### Matching a required Young's modulus within a set of crystals that contain aluminium

Among 10 crystals that contain aluminium, I look for a Young's modulus of 65 GPa within 5 GPa. Each candidate is calculated in turn with PBEsol in VASP. For each candidate, earlier calculations provide the volume per atom, which I list below.

| candidate | volume per atom (Å³) |
|---|---|
| Al3NiCu (P3m1) | 14.0 |
| MnAl2Ni3 (P4/mmm) | 11.8 |
| TiAl3 (Cmmm) | 15.9 |
| AlCoCu (I4mm) | 11.5 |
| BaAlSiH (P3m1) | 20.5 |
| LiAl3As2Se2 (P-4m2) | 22.9 |
| Al2AsP (P-4m2) | 21.7 |
| AlGaO3 (R-3) | 9.1 |
| Ta2Al5Rh (P4/mmm) | 15.5 |
| AlInO3 (cubic perovskite) | 9.9 |

Earlier results for crystals that contain aluminium show that those with a larger volume per atom mostly have a lower Young's modulus. I use this trend to guide the choice of the next candidate.

For the first candidate, AlCoCu, the calculation gives 209 GPa.

The value lies above the target, so I select BaAlSiH, with a larger volume per atom of 20.5 Å³. I find 99 GPa.

The result exceeds the target. I therefore choose LiAl3As2Se2, whose volume per atom is larger at 22.9 Å³, and obtain 64 GPa.

This crystal matches the target of 65 GPa within the tolerance, so it is the one I was looking for. The search took three runs.